To see at which biaxial strain in the (001) plane Al2CoO4 (spinel) attains a band gap of 1.268 eV, within 0.004 eV, we run a sequence of calculations with PBE in CP2K. The crystal structures were relaxed beforehand with PBEsol. It is worth stating the constraint explicitly: the only settings available for runs are 0, +1.2, +2.4 and +3.6 %.

The first run, at +1.2 %, gives 1.300 eV. That is too high, and from one run we cannot tell which way to go. So we try +2.4 % as well, which gives 1.270 eV. That lies within the tolerance of the target, so the search ends here.